### Locating the biaxial strain in the (110) plane that gives AlGa2Sb2N (I-4m2) a chosen mean nearest-neighbour distance

For AlGa2Sb2N (I-4m2), the question is which biaxial strain in the (110) plane gives a mean nearest-neighbour distance of 2.403 Å, to within 0.001 Å. It is answered with PBE calculations in SIESTA 5.4.2. Only the following settings can be calculated: -2, -1, 0, +1 and +2 %.

The first run, at 0 %, gives 2.414 Å. Because stretching a crystal usually moves its atoms apart, a value that is too high points towards -1 %. That setting yields 2.409 Å. By a linear estimate the target lies at about -2.2 %. The nearest setting is -2 %, and it returns 2.403 Å. This is within the tolerance, so the search ends.